Calculations with PBEsol, carried out in VASP 6.6.1, are used to find the biaxial strain in the (100) plane at which Sc4InN5 (Immm) has a mean nearest-neighbour distance of 2.2202 Å, to within 0.0010 Å. At settings other than -0.75, 0, +0.75 and +1.5 %, no runs could be done.

At 0 %, the first calculation yields 2.2230 Å.

It is known that stretching a crystal usually moves its atoms apart. With the current value too high, the search therefore moves to -0.75 %, where the result is 2.2160 Å.

The target of 2.2202 Å falls between the results for -0.75 % and 0 %, two adjacent settings, and outside the tolerance of both. The result for 0 %, 2.2230 Å, is the closer. Connecting the two results by a straight line gives about -0.30 % as the point where the target is reached.